Search over pressure for a prescribed lattice parameter c of CdPbTe2 (P3m1)

Calculations with LDA in Quantum ESPRESSO are carried out at several settings of pressure in order to determine where the lattice parameter c of CdPbTe2 (P3m1) reaches 8.568 Å, within 0.003 Å. Calculations are available only at the following settings: 0, 0.5, 1, 1.5 and 2 GPa.

The search begins at 0 GPa, where the result is 8.588 Å.

With the value too high, the relation that pressure usually shortens the lattice parameters determines the side on which to continue. The run at 0.5 GPa returns 8.567 Å.

The result matches the target within the tolerance, and the workflow stops after two runs.